Problem: at which share of Te replaced by Se does the mean nearest-neighbour distance of Te (Pm-3m) reach 2.9015 Å, to within 0.0200 Å? We answer this with PBEsol calculations in SIESTA. Keep in mind that calculations are available only at 0, 25, 50, 75 and 100 %, so the answer has to be one of these settings.

Starting at 0 %, we find 3.1602 Å. Result of the first run, at an extreme setting: too high. Settings on one side are therefore excluded, and 50 % is run next. It gives 2.9811 Å. From the last two runs, a linear estimate gives roughly 72 %. The closest available choice is 75 %, where we find 2.9057 Å. The result lies within the tolerance, and we are done.